We look among 12 crystals of two elements for one whose density is 14.52 g/cm³, to within 0.40 g/cm³. Each candidate is calculated separately with BEEF-vdW in VASP. The mean atomic mass of every candidate is already known:

```
candidate    structure  mean atomic mass (u)
Cu2O             Pn-3m                    48
CdS           wurtzite                    72
PbS          rock salt                   120
ZnS           wurtzite                    49
NbIr            P4/mmm                   143
PbSe         rock salt                   143
NiO          rock salt                    37
TiCo3       Cu3Au type                    56
CaNi2      cubic Laves                    52
SnSe2        CdI2 type                    92
HfO2            rutile                    70
Au2Pb      cubic Laves                   200
```

The choice is guided by earlier results for crystals of two elements, in which a higher mean atomic mass mostly meant a higher density.

We start with TiCo3, which gives 7.91 g/cm³.

The result is below the target, so we move to a higher mean atomic mass. NbIr has 143 u and gives 14.68 g/cm³.

That fits, so the search stops with this crystal after two runs.